### Adjusting thickness of a film with (101) faces to reach a chosen density of states near the Fermi level in Ti2Pd (I4/mmm)

Here the thickness of a film with (101) faces is varied until the calculated density of states near the Fermi level of Ti2Pd (I4/mmm) lies within 0.020 states/eV per atom of 0.867 states/eV per atom. All runs use mBEEF in VASP 6.6.1. Before these calculations, the crystal structures had been relaxed with a different method, r2SCAN. Calculations are limited to a fixed set of settings, namely 5.9, 8.8, 11.8 and 14.7 Å.

The search begins at 11.8 Å, where the calculation gives 0.933 states/eV per atom. Because the result is too high and one run cannot tell which way to go, 5.9 Å is tried as a second setting, giving 1.230 states/eV per atom.

The value moved away from the target, so the next run is made on the other side, at 14.7 Å, giving 0.862 states/eV per atom. This meets the target within the allowed tolerance, and the search ends with three runs in total.